Calculations with SevenNet-0 in SevenNet are used, one candidate at a time, to find which of 11 crystals of space group Pmc2_1 reaches a density of 7.9 g/cm³, allowing 0.2 g/cm³.

For each candidate, the table gives the mean atomic mass, which is known in advance.

| candidate | mean atomic mass (u) |
|---|---|
| VNiRu2Si2 | 61.32 |
| MnCoB2 | 33.87 |
| Pt4Si3Ge | 117.15 |
| ZnCdO2 | 52.45 |
| NiPtGe2 | 99.76 |
| MnFeH2O4 | 22.10 |
| ZrTiSi2 | 48.82 |
| PdPtSiGe | 100.55 |
| CoNi3Si2 | 48.53 |
| VCo2NiSi2 | 47.28 |
| MgZn3O4 | 35.56 |

The choice is guided by earlier results for crystals of space group Pmc2_1, in which the mean atomic mass and the density mostly rise together.

The search opens with NiPtGe2, for which the result is 10.9 g/cm³. That is too high, so a crystal with a lower mean atomic mass is chosen next: VNiRu2Si2, whose mean atomic mass is 61.32 u. It gives 8.0 g/cm³. The result lies within the allowed deviation from the target, and this crystal ends the search.